Among 9 crystals of space group C2/m, the aim is to find one with a volume per atom of 16.152 Å³, within 0.300 Å³, by calculating the volume per atom with RPBE in SIESTA 5.4.2 for one candidate after another.

The table below lists the mean atomic mass, already known, for each candidate.

```
candidate    mean atomic mass (u)
Ba2LaNbO6                    60.2
Li2CO3                       12.3
Al2Cu3                       48.9
TaMo7                       106.6
WMoSi4                       65.4
Mg3ZnO4                      25.3
Ti7C2N5                      30.7
Al5NiCu2Rh2                  52.7
NbMo7                        95.6
```

Earlier results for crystals of space group C2/m show that those with a higher mean atomic mass mostly have a larger volume per atom, which guides the choice among these candidates.

1. Calculated first, Ti7C2N5 gives 9.968 Å³.
2. Since the result is too low, the next candidate has a higher mean atomic mass. This is NbMo7, at 95.6 u, and it gives 16.321 Å³.

Since this is within the tolerance of the target value, this crystal is the one that was looked for, found after two runs.